Using biaxial strain in the (0001) plane to steer GeC (R-3m) toward a chosen mean nearest-neighbour distance

This search concerns GeC (R-3m): which biaxial strain in the (0001) plane gives a mean nearest-neighbour distance of 1.7797 Å, within 0.0020 Å? Each run is a GFN1-xTB calculation in tblite. We can only run the calculations at -2.4, -1.2, 0, +1.2 and +2.4 %.

We start at 0 % and get 1.7960 Å.

Because stretching a crystal usually moves its atoms apart and the current value is too high, the next setting to try is −2.4 %. This yields 1.7804 Å.

This meets the target of 1.7797 Å within the tolerance. The search is complete.